# The transverse speed of sound of crystals that contain tantalum: a targeted screening

This search looks among 8 crystals that contain tantalum for one whose transverse speed of sound is 2.940 km/s within 0.090 km/s, calculating candidates one by one with PBE in VASP 6.6.1.

Values of the mean nearest-neighbour distance from earlier calculations are available for all candidates and appear in the table that follows.

```
candidate,structure,mean nearest-neighbour distance (Å)
TaPb2BiO6,R-3,2.166
Ta2VB6,R-3m,1.965
TaWMoN3,R3,2.201
RbTaO3,P4mm,2.110
Na2TaNbO6,P4/mmm,2.149
TaIr3,Cu3Au type,2.775
Ta2Ag,CdI2 type,2.643
TaCrO4,Cmmm,1.996
```

The choice of candidates was guided by earlier results for crystals that contain tantalum, in which a larger mean nearest-neighbour distance mostly came with a lower transverse speed of sound.

1. The first candidate is TaPb2BiO6, whose transverse speed of sound comes out as 2.094 km/s.
2. The value falls short of the target, so the next candidate has a smaller mean nearest-neighbour distance. This is Ta2VB6, with 1.965 Å, and it gives 4.566 km/s.
3. A straight line through the last two results puts the target at a mean nearest-neighbour distance of about 2.097 Å. Of the remaining candidates, RbTaO3 comes closest (2.110 Å), and it gives 2.942 km/s.

The search thus ends with this crystal as the one that was sought.